### Determination of the biaxial strain in the (0001) plane at which Cd2PCl (R3m) attains a target mean nearest-neighbour distance

The question addressed was at which biaxial strain in the (0001) plane the mean nearest-neighbour distance of Cd2PCl (R3m) attains 2.531 Å, within 0.001 Å. It was answered by PBEsol calculations performed with VASP. The accessible settings are restricted to 0, +0.8, +1.6 and +2.4 %, and no runs are possible at any other value.

The first run, at +2.4 %, gave 2.546 Å. A value that is too high has been obtained up to this point. Since stretching a crystal usually moves its atoms apart, the setting +0.8 % is selected next, and the result is 2.531 Å. This lies within the tolerance, and the search is ended.